### Adjusting the biaxial strain in the (001) plane to set the strain normal to the plane of NaInO (P4/mmm)

The question was at which biaxial strain in the (001) plane the strain normal to the plane of NaInO (P4/mmm) would reach 0.11 %, within 0.03 %. Calculations with PBE in VASP were used to answer it. No settings other than -1.5, -0.75, +0.75 and +1.5 % could be used for the runs.

A first run was made at +0.75 %. It gave -0.13 %.
Because a crystal that is stretched in a plane usually gets thinner across it, and the value up to this point was too low, -0.75 % was taken as the next setting. It yielded 0.13 %.
Since the value was within the tolerance, the search concluded, having required two runs in all.